### Control of volume per atom in Mo2Te3Se (P3m1) by biaxial strain in the (0001) plane

We determine the biaxial strain in the (0001) plane at which the volume per atom of Mo2Te3Se (P3m1) reaches 22.670 Å³ to within 0.050 Å³, using PBE+D3(BJ) calculations in VASP. Runs are available exclusively at -1.5, -0.75, 0, +0.75 and +1.5 %, and no intermediate settings were examined.

An initial run at 0 % yields 22.959 Å³.

The result to date is too high. It is established that stretching a crystal usually gives it more volume, so the search continues with -0.75 %, for which a value of 22.693 Å³ is obtained. This value meets the target within the tolerance, and no further calculations are required.